The aim is to find the pressure at which CdTe (zinc blende) has a mean nearest-neighbour distance of 2.734 Å within 0.009 Å, using PBEsol calculations in Quantum ESPRESSO. Runs are available only at 0, 1.5, 3 and 6 GPa.

At 0 GPa, the starting point, the result is 2.811 Å. Because pressure usually brings the atoms closer together, a value that is too high calls for a move toward 3 GPa. That run gives 2.753 Å. The step helped but did not suffice. At 6 GPa, further along, the result is 2.709 Å. The search ends without a match. Results for 3 GPa and 6 GPa, adjacent settings, lie on either side of 2.734 Å, both outside the tolerance. The nearest is 3 GPa at 2.753 Å. Interpolating linearly gives about 4.3 GPa.